### The density of crystals of four elements: a search for a target value

Which crystal should we pick? The candidates are 14 crystals of four elements. The goal is a density of 8.19 g/cm³, within 0.20 g/cm³. We compute the density of each candidate separately, with PET-OMAD-S in UPET.

Below is the known mean atomic mass of each candidate.

| candidate | structure | mean atomic mass (u) |
|---|---|---|
| Al3Ga2InSb6 | P1 | 89 |
| ZnIn4HgS8 | F-43m | 70 |
| Ga3InAs3P | Pm | 72 |
| Pb4Te2SeS | P4/mmm | 149 |
| Na4Au2SeC | Amm2 | 72 |
| Ti2V2AlN3 | P6_3mc | 33 |
| BeCd2HgTe4 | Pm | 118 |
| In3CuTe2S3 | P-62m | 84 |
| Al4SbP2N | Pmm2 | 38 |
| ZrHfSiGe | Pmm2 | 93 |
| Li2CdSiO4 | C2/m | 27 |
| Hf3TiSi2C6 | P31m | 59 |
| ZnPb2SeS2 | I-4m2 | 104 |
| TaMoSnC | Pmm2 | 102 |

Among crystals of four elements, a higher mean atomic mass mostly goes with a higher density. This guides our choice. We begin with BeCd2HgTe4. Its calculated density is 6.37 g/cm³. Since the value is too low, a crystal with a higher mean atomic mass is chosen next. This is Pb4Te2SeS, with 149 u, and it gives 8.12 g/cm³. This crystal meets the target, 8.19 g/cm³, and we stop after two runs.